Goal: among 11 crystals of four elements, find one whose minimum direct gap is 1.416 eV within 0.080 eV. Method: G0W0@PBE calculations in VASP, one candidate after another. The crystal structures were relaxed beforehand with a different method, PBE+D3(BJ).

Below, the candidates are listed together with their mean atomic mass, which is known beforehand.

| candidate | structure | mean atomic mass (u) |
|---|---|---|
| AlGaSeS | P3m1 | 52 |
| ScNbP2I2 | Pm | 76 |
| W3MoTe2Se6 | Pmm2 | 115 |
| SiGeN2F2 | Cmmm | 28 |
| Hf2PtSnS8 | P2/m | 77 |
| ZrPtSe2S2 | Pm | 85 |
| W3MoTe2Se6 | P3m1 | 115 |
| SbAsTe2S | R3m | 97 |
| BiSbI3Cl3 | P3 | 102 |
| AlB2PN2 | Cm | 18 |
| GaInSeS | R3m | 74 |

The choice is guided by earlier results for crystals of four elements. In these, the crystals with a higher mean atomic mass mostly have a smaller minimum direct gap. First, ZrPtSe2S2 is calculated. The result is a minimum direct gap of 1.258 eV. This is too low, so the next candidate should have a lower mean atomic mass. We take Hf2PtSnS8, whose mean atomic mass is 77 u. It gives 1.480 eV. The result lies within the tolerance around the target, which makes this crystal the answer to the search.